**Screening crystals of space group Im-3m for a given effective hole mass**

This section asks which of 11 crystals of space group Im-3m reaches an effective hole mass of 0.26 mₑ, to within 0.05 mₑ. Candidates are calculated one by one with PBEsol in VASP. The candidates are listed below together with their minimum direct gap. Each value is taken from earlier calculations.

| candidate | minimum direct gap (eV) |
|---|---|
| La3YSc4O12 | 2.6 |
| Cs4GePb3Br12 | 1.1 |
| K4Br3Cl | 4.1 |
| Cs3RbCl4 | 5.0 |
| Cs4ZnCl6 | 4.1 |
| Cs4CaPb3Br12 | 2.3 |
| Cs4SnPb3Br12 | 1.1 |
| Cs3RbI4 | 3.5 |
| Cs4Br3Cl | 4.5 |
| Cs3RbBr4 | 4.2 |
| Rb4Br3Cl | 4.2 |

Earlier results for crystals of space group Im-3m point to a relation between minimum direct gap and effective hole mass. A larger minimum direct gap mostly comes with a larger effective hole mass. The search is guided by this relation.

The first candidate is Cs4GePb3Br12. Its effective hole mass comes out as 0.11 mₑ. Being below the target, this calls for a candidate with a larger minimum direct gap. Cs4CaPb3Br12, at 2.3 eV, gives 0.26 mₑ. With this result, the target of 0.26 mₑ is met within the tolerance. The crystal sought has thus been found.